The task is to find the biaxial strain in the (100) plane at which BiI (C2/m) has a band gap of 0.42 eV, within 0.01 eV, using PBE+D3(BJ) in VASP. Calculations are available only at the following settings: 0, +0.8, +1.6 and +2.4 %.

Starting at 0 %, the value comes out as 0.59 eV.

A value that is too high at an extreme setting leaves one direction open. The search moves to +0.8 %, which gives 0.50 eV.

A linear estimate from the last two runs points to about +1.51 %. The closest setting available is +1.6 %, which gives 0.42 eV.

This is within the tolerance, which ends the search after three runs.